There are 12 crystals that contain germanium to choose from, and the goal is an effective electron mass of 0.13 mₑ within 0.03 mₑ. Candidates are calculated in turn with optB88-vdW in VASP. All geometries come from an earlier relaxation with PBEsol. The table lists the band gap for each candidate, as obtained in earlier calculations.

```
candidate   structure  band gap (eV)
Si2GeO6          C222          4.405
Ge2SnN4            Pm          1.062
Ga2SiGeO7          Cm          2.840
ZrHfTiGeO8         Pm          1.931
Sc2SiGeO7          Cm          4.509
SiGe3O8          C2/m          2.198
Al2SiGeO7          Cm          3.751
SiGe3O8            C2          3.768
SiGe4SnN8          Pm          1.801
Ge5Te2Se2S         Cm          0.348
MgGePN           P3m1          1.374
SiGe5N8           I-4          2.311
```

Among crystals that contain germanium, a larger band gap has mostly gone with a larger effective electron mass in earlier results, so the next candidate is chosen accordingly.

1. Starting with Si2GeO6, the calculated effective electron mass is 0.54 mₑ.
2. The result is above the target, so I moved to a crystal with a smaller band gap, namely Al2SiGeO7 at 3.751 eV. It gives 0.46 mₑ.
3. Linearly, the last two results point to a band gap near 1.053 eV. The next candidate is Ge2SnN4, whose band gap of 1.062 eV is nearest, and it gives 0.19 mₑ.
4. Drawing a straight line through the last two results gives a band gap of roughly 0.464 eV. The closest remaining match is Ge5Te2Se2S at 0.348 eV, with a result of 0.14 mₑ.

The calculation for Ge5Te2Se2S gives 0.14 mₑ, which meets the target of 0.13 mₑ after four runs.